Which of 9 crystals with the cubic perovskite structure has a bulk modulus of 168.9 GPa, within 3.0 GPa? To answer this, the bulk modulus was calculated for one candidate at a time with PBE in the unnamed code.

For reference, the table below lists the mean nearest-neighbour distance of all candidates, taken from earlier calculations.

| candidate | mean nearest-neighbour distance (Å) |
|---|---|
| NbPbO3 | 2.21 |
| YVO3 | 2.07 |
| BaHfS3 | 2.71 |
| YAlO3 | 2.01 |
| AlBiO3 | 2.05 |
| HgReO3 | 2.14 |
| TiInO3 | 2.12 |
| PbZrO3 | 2.27 |
| BaNbO3 | 2.23 |

Since, for crystals with the cubic perovskite structure, a larger mean nearest-neighbour distance has mostly been found together with a lower bulk modulus, this trend served as a guide for the choice.

First in line is BaHfS3, yielding 75.2 GPa. Below target. Next is NbPbO3, chosen for its smaller mean nearest-neighbour distance (2.21 Å), with the result 177.9 GPa. Too high. A crystal with a larger mean nearest-neighbour distance is chosen, PbZrO3 (2.27 Å), and gives 155.9 GPa. A straight line through the last two results puts the target at a mean nearest-neighbour distance of about 2.23 Å. Of the remaining candidates, BaNbO3 comes nearest (2.23 Å) and gives 169.5 GPa. Because this result lies within the tolerance, this crystal is the one sought, identified after four runs.